# Search among films with (111) faces for a set ionisation energy

We search 8 films with (111) faces for an ionisation energy of 6.9 eV, allowing 0.1 eV. The ionisation energy of each candidate is computed separately with PBE in Quantum ESPRESSO.

Known values of the band gap, from earlier calculations, are as follows:

```json
[
  {"candidate": "Cs2SnCl6(111)", "crystal structure": "Fm-3m", "film": "12.4 Å", "band gap (eV)": 2.745},
  {"candidate": "Si(111)", "crystal structure": "diamond", "film": "6.3 Å, H-capped", "band gap (eV)": 1.432},
  {"candidate": "RbNaS(111)", "crystal structure": "–", "film": "9 Å, Na at the surface", "band gap (eV)": 1.634},
  {"candidate": "BaCl2(111)", "crystal structure": "fluorite", "film": "17.1 Å", "band gap (eV)": 5.339},
  {"candidate": "PbF2(111)", "crystal structure": "fluorite", "film": "3.5 Å", "band gap (eV)": 3.572},
  {"candidate": "Ag2O(111)", "crystal structure": "Pn-3m", "film": "5.6 Å", "band gap (eV)": 0.686},
  {"candidate": "Cd3H2F4(111)", "crystal structure": "–", "film": "10 Å, H at the surface", "band gap (eV)": 2.184},
  {"candidate": "CdF2(111)", "crystal structure": "–", "film": "10 Å, F at the surface", "band gap (eV)": 3.078}
]
```

Earlier results for films with (111) faces show that those with a larger band gap mostly have a higher ionisation energy. This guides the choice of candidates. The first candidate is Si(111), and its ionisation energy comes out as 4.9 eV. To raise the value, the next candidate has a larger band gap. This is CdF2(111) at 3.078 eV, giving 8.3 eV. The straight line through the last two results reaches the target at a band gap of about 2.400 eV. Next is Cd3H2F4(111), whose band gap of 2.184 eV is nearest, and the result is 5.6 eV. From the last two results, a linear estimate points to a band gap of roughly 2.614 eV. Among those left, Cs2SnCl6(111) is closest with 2.745 eV. It returns 6.9 eV. This crystal falls within the tolerance and is therefore the match. The search took four runs.